**H2C3S2 (P2_1/c): search over pressure for a target lattice parameter c**

Using rVV10 in VASP, I vary the pressure until the lattice parameter c of H2C3S2 (P2_1/c) is 16.929 Å to within 0.040 Å. I can only run the calculations at 0, 1.5, 3, 4.5 and 6 GPa.

The first run, at 4.5 GPa, gives 17.074 Å.

Result is too high. From physics, pressure usually shortens the lattice parameters. Next I ran 6 GPa, and it gave 16.925 Å.

That matches 16.929 Å within tolerance. Done.

Interpolated between the runs, the setting for exactly 16.929 Å is about 5.96 GPa.